Problem: which of 13 crystals of four elements has a band gap of 2.527 eV, within 0.100 eV? The band gap is calculated with HSE06 in VASP 6.6.1, one candidate at a time. The structures used here are those relaxed with r2SCAN. The table below gives the known mean atomic mass of each candidate.

```
candidate   structure  mean atomic mass (u)
Sc3Al2InN6         C2                  32.3
MgZnSn2As4      I-42m                  78.3
Sc2AlBiO6       P-6m2                  42.2
ZnCdSeS          Pmm2                  72.2
Hg2GeSnAs4        I-4                 111.5
ZrTi2Pb3O9         Pm                  63.5
Ga2InSbAs2       P3m1                  87.6
ZrPdTe2S2        P2/m                  86.2
HfNbWC3          P3m1                  81.9
Sr2TiRuO6      P4/mmm                  42.0
Zn2SiGeP4         I-4                  44.4
ScGaIn2O6          Cm                  44.0
CdHgTeS          Pmm2                 118.2
```

In earlier results for crystals of four elements, the mean atomic mass and the band gap mostly move in opposite directions: a higher mean atomic mass, a smaller band gap. This trend guides the search among the candidates. The search begins with CdHgTeS, which gives 0.570 eV. To raise the result, MgZnSn2As4 is taken next, with a lower mean atomic mass of 78.3 u. It gives 0.592 eV. Since the value is below the target, we move to a lower mean atomic mass and take Sr2TiRuO6, whose mean atomic mass is 42.0 u. The result is 0.000 eV. Contrary to the rule of thumb, Sr2TiRuO6 lies further from the target. Hence the mean atomic mass does not decide alone, and the search goes on. Since the value is below the target, we move to a lower mean atomic mass and take Sc3Al2InN6, whose mean atomic mass is 32.3 u. The result is 2.498 eV. The tolerance is met, and the search ends with this crystal.